**Data on LaAlO3 (Imma): band gap versus shear strain between [100] and [010]**

Calculations with HSE06@PBE in GPAW 26.7.0 were used to determine at which shear strain between [100] and [010] the band gap of LaAlO3 (Imma) comes to 5.96 eV, within 0.02 eV. Each structure entered these calculations after a prior relaxation with PBEsol. Runs are available at 0, +1.12, +2.25 and +3.38 % and at no other settings, which means the setting in question can only be one of these.

At 0 %, the first value obtained is 5.60 eV. The first run sat at one end of the available settings, and its value came out too low. That left settings on one side only, so the search moved to +2.25 %, which gave 5.89 eV.

The change went the right way but fell short, and a run further along, at +3.38 %, yields 5.97 eV. The result is within the tolerance of the target, which concludes the search.